A crystal with a transverse speed of sound of 3.233 km/s within 0.070 km/s is sought among 12 crystals that contain germanium. The calculations, performed one candidate at a time, employ PBEsol in GPAW. For each candidate, the mean nearest-neighbour distance has been determined in earlier calculations. These values are collected below.

| candidate | structure | mean nearest-neighbour distance (Å) |
|---|---|---|
| CdGeCS | Pmm2 | 2.1177 |
| TiPdGe | half-Heusler | 2.5486 |
| SrMgGe | half-Heusler | 3.0223 |
| Cu4SiGeTe6 | Cm | 2.5314 |
| Hf2SiGeO8 | P2/m | 1.8968 |
| MgGeAsP | I2_12_12_1 | 2.4177 |
| SiGeO4 | Cmmm | 1.8155 |
| GeSnS2 | Pm | 2.4979 |
| CdGeH2O4 | Pm | 1.3996 |
| CdGeN2 | I-42d | 1.9680 |
| GeS | rock salt | 2.6652 |
| BaGeF6 | R-3m | 1.9418 |

As earlier results for crystals that contain germanium show, candidates whose mean nearest-neighbour distance is larger usually have a transverse speed of sound that is lower. The search is steered by this trend. We begin with MgGeAsP, for which the transverse speed of sound comes out as 2.753 km/s. With the result too low, CdGeCS is selected for its smaller mean nearest-neighbour distance (2.1177 Å). Its calculated value is 2.763 km/s. This result is too low, so a crystal with a smaller mean nearest-neighbour distance is chosen next: Hf2SiGeO8, with a mean nearest-neighbour distance of 1.8968 Å. It gives 4.018 km/s. A linear estimate from the two most recent results suggests a mean nearest-neighbour distance of approximately 2.0350 Å. The nearest remaining candidate is CdGeN2, with 1.9680 Å, which yields 3.227 km/s. Accordingly, this is the crystal in question, and the search ends here.